How a crystal with a target band gap is picked out from crystals that contain cadmium

The question is which of 10 crystals that contain cadmium has a band gap of 1.498 eV, within 0.060 eV. It is answered by calculating the band gap of the candidates one by one, with HSE06@PBE in GPAW. A different method, r2SCAN, had been used to relax the crystal structures before these calculations were made.

The table below gives the known mean atomic mass of all candidates.

```
candidate	structure	mean atomic mass (u)
CdAgHCO3	P-6m2	40.19
AlGaCdSe4	I-4	75.00
MgCdSe2	P-6m2	73.66
Cd3SeS2	Imm2	80.05
ZnCd2Te3	Imm2	112.17
MgCdSi4Sn2O12	C2	33.92
Cd2SeS	Pmc2_1	83.96
MgZnCdO3	Cm	41.68
Mg7CdO8	P3m1	25.66
MgCdC2S6	R-3	35.31
```

Earlier results for crystals that contain cadmium show that those with a higher mean atomic mass mostly have a smaller band gap. This is used to guide the choice of the next candidate.

The calculation is first made for Cd2SeS, giving 1.662 eV. The result lies above the target. For this reason ZnCd2Te3 is taken next, as its mean atomic mass is higher (112.17 u). A value of 1.511 eV is obtained. This result lies within the tolerance, and the search among the crystals is stopped here after two runs.